At which pressure does NbAlO4 (P-4m2) reach a change in volume per atom of -2.140 %, within 0.100 %? This is determined by calculations with MACE-MPA-0 in MACE. The permitted settings are 2, 4, 6 and 8 GPa. No other values can be requested.

A first calculation at 8 GPa gives -4.018 %.

4 GPa is run second. The first run used an extreme setting and gave too low a value, which leaves only settings on one side. The value for 4 GPa is -2.115 %.

This is within the tolerance, and the search ends.

An exact value of -2.140 % corresponds, by interpolation, to about 4.05 GPa.